### Tuning the mean nearest-neighbour distance of Sr3CrN3 (P6_3/m) by pressure

At which pressure does the mean nearest-neighbour distance of Sr3CrN3 (P6_3/m) come to 2.087 Å, within 0.002 Å? Calculations with PBE in VASP 6.6.1 are used to answer this. No runs can be made at settings other than 0, 2.5, 5 and 10 GPa.

The first run, at 0 GPa, gives 2.136 Å.

So far the result is too high. It is known that pressure usually brings the atoms closer together. This points to 5 GPa as the next setting, and it gives 2.111 Å.

The linear estimate from the last two runs is about 9.8 GPa. The closest setting that can be run is 10 GPa, and it gives 2.087 Å.

The result lies close enough to the target of 2.087 Å, so no further run is needed.

The table below lists all runs described above in the order they were performed.

```
pressure (GPa)  mean nearest-neighbour distance (Å)
0                                             2.136
5                                             2.111
10                                            2.087
```